Re (hcp): finding the shear strain ε_xz that gives a chosen energy above the undeformed crystal

Which shear strain ε_xz brings the energy above the undeformed crystal of Re (hcp) to 8.9 meV/atom, within 0.6 meV/atom? Calculations with PBEsol, carried out in the unnamed code, settle this. Calculations can be run only at the settings +0.29, +0.57, +0.86, +1.14, +1.43, +1.71 and +2 %.

The search starts at +1.43 %, where the value is 6.4 meV/atom. At this stage the value is too low. Because the energy rises as the crystal is deformed further, the search moves to +1.71 %. The result is 9.2 meV/atom. The result falls within the tolerance around the target. The search is complete after two runs.